Goal: find the strain along [100] under uniaxial stress at which the mean nearest-neighbour distance of ZrTi2NbSi8 (Pm) is 2.5041 Å, give or take 0.0010 Å. The calculations are done with r2SCAN in VASP. The available settings are -2, -1, 0, +1 and +2 %, and no others can be run.

At +1 %, the first calculation gives 2.5169 Å. Given that stretching a crystal usually moves its atoms apart, and with the last value too high, the search moves on to 0 %. That run gives 2.5116 Å. From a straight line through the last two points, the target should be at roughly −1.4 %. At −1 %, the nearest setting, we get 2.5064 Å. Right direction, but still short of the target. We continue to −2 % and get 2.5016 Å. The search ends without a match. The target of 2.5041 Å lies between the results for −2 % and −1 %, which are neighbouring settings, but neither result is within the tolerance. The closest is −1 % with 2.5064 Å. A straight line between the two results would reach the target at about −1.5 %.